### Solution: tuning the mean nearest-neighbour distance of LuYGa2O6 (I-42m) through the pressure

I want the pressure at which LuYGa2O6 (I-42m) has a mean nearest-neighbour distance of 1.995 Å, to within 0.001 Å. To find it, I run PET-MAD-S 1.6 calculations in UPET. I can only carry out calculations at 0, 2.5, 5, 7.5 and 10 GPa and at no other setting.

I start at 0 GPa, which gives 2.009 Å.
5 GPa is the next setting I try, because the value is too high and pressure usually brings the atoms closer together. It yields 1.995 Å.
That is close enough to the target of 1.995 Å, and I stop.